**Finding the biaxial strain in the (001) plane at which Mn3CoNi4 (Cmmm) reaches a target strain normal to the plane**

We look for the biaxial strain in the (001) plane that brings the strain normal to the plane of Mn3CoNi4 (Cmmm) to 0.683 % (tolerance 0.100 %), using PBE in VASP. Runs are possible only at -1.6, -0.8, +0.8 and +1.6 %.

The first try uses +0.8 % and yields −0.631 %. The value so far is too low. Since a crystal that is stretched in a plane usually gets thinner across it, the next run uses −1.6 %. It gives 1.518 %. The linear estimate from the last two runs is about −0.67 %. We run at −0.8 %, the closest available setting, and get 0.729 %. The value falls within the tolerance. No further run is needed.